We search 10 crystals that contain sulfur for one with a minimum direct gap of 0.96 eV, within 0.03 eV. One candidate at a time is calculated with PBEsol in GPAW 26.7.0. All structures had first been relaxed with PBE. The properties were then calculated with another method.

For every candidate, the mean atomic mass is already known. It is listed in the table below.

| candidate | structure | mean atomic mass (u) |
|---|---|---|
| MgZn2Cd3S6 | P3m1 | 57.05 |
| LiTaS3 | R3c | 56.81 |
| Pb8Te3Se3S2 | Pmm2 | 146.34 |
| KLiZrS3 | Cmcm | 38.91 |
| SnS2 | Fd-3m | 60.94 |
| TiSiS4 | P2 | 34.03 |
| Zn2CdS3 | P3m1 | 56.56 |
| WS3 | P4/ncc | 70.00 |
| Zn3CdTe3S | Pmm2 | 90.43 |
| Pb4Te2SeS | Pmm2 | 149.38 |

Earlier results for crystals that contain sulfur show that those with a higher mean atomic mass mostly have a smaller minimum direct gap. This rule guides the choice of the next candidate. We start with Pb4Te2SeS, which gives 0.33 eV. The result is below the target. The next choice is a crystal with a lower mean atomic mass: Zn3CdTe3S, at 90.43 u. It gives 0.49 eV. The value is short of the target, so a crystal with a lower mean atomic mass comes next. For KLiZrS3, with 38.91 u, the result is 1.51 eV. From the last two results, a straight line points to a mean atomic mass near 66.69 u. WS3 is nearest among those left, with 70.00 u, and gives 0.96 eV. This result is within the tolerance, so this is the crystal being sought.